Finding the biaxial strain in the (0001) plane that gives GaIn3Se3S (P3m1) the wanted density

We want the biaxial strain in the (0001) plane at which GaIn3Se3S (P3m1) has a density of 5.25 g/cm³, within 0.01 g/cm³. The calculations for this are done with r2SCAN+rVV10 in the unnamed plane-wave code. One practical point before we go on: calculations can be done only at -1.2, 0, +1.2 and +2.4 %.

Our first run is at +1.2 %. It gives 5.10 g/cm³. The value so far is too low. Since stretching a crystal usually lowers its density, the next run uses −1.2 %, and it gives 5.25 g/cm³. This result is within the tolerance, and we are done after two runs.